Here's a search through 11 crystals that contain lead for an elastic constant C33 of 176.50 GPa (tolerance 6.00 GPa). Each elastic constant C33 is a PET-OMat-S calculation in UPET, done one candidate at a time.

From earlier calculations we already know the volume per atom of every candidate:

| candidate | structure | volume per atom (Å³) |
|---|---|---|
| Pb3C | P-4m2 | 28.59 |
| Mg4PbBi2P2 | P4/mmm | 28.74 |
| BePbS2 | P4/mmm | 21.10 |
| CuPb2S3 | P-6 | 29.14 |
| Si5Pb | P3m1 | 23.35 |
| Rh4PbAs | R-3m | 17.84 |
| MoPb2 | P6_222 | 22.54 |
| SiPb3Se | P3m1 | 31.00 |
| Pr2SnPb2 | P4/mbm | 31.53 |
| ZnPb2Te2Se | I4/mmm | 31.91 |
| Ge3Sn2Pb2C | R3m | 28.21 |

Earlier results for crystals that contain lead show that a larger volume per atom mostly goes with a lower elastic constant C33, so that's a useful guide for picking the next candidate.

The first calculation is for BePbS2. It gives 135.54 GPa.

Too low. Moving to a smaller volume per atom, the next candidate is Rh4PbAs (17.84 Å³), which gives 178.86 GPa.

This one meets the target of 176.50 GPa, so the search ends here after two runs.